Setting the strain along a shortest lattice vector under uniaxial stress to reach a chosen electron affinity in WMoS4 (single layer)

For WMoS4 (single layer), we search for the strain along a shortest lattice vector under uniaxial stress that brings the electron affinity to 4.145 eV. A result within 0.008 eV counts as a match. The method is PBE, and the program is VASP 6.6.1. The runs are limited to -1.5, -0.75, 0, +0.75 and +1.5 %.

We begin with a run at 0 %. It gives 4.098 eV. The result is too low. One run is not enough to show the direction. So we also run at +0.75 %, which gives 4.143 eV. That is close enough to the target of 4.145 eV. The search stops here.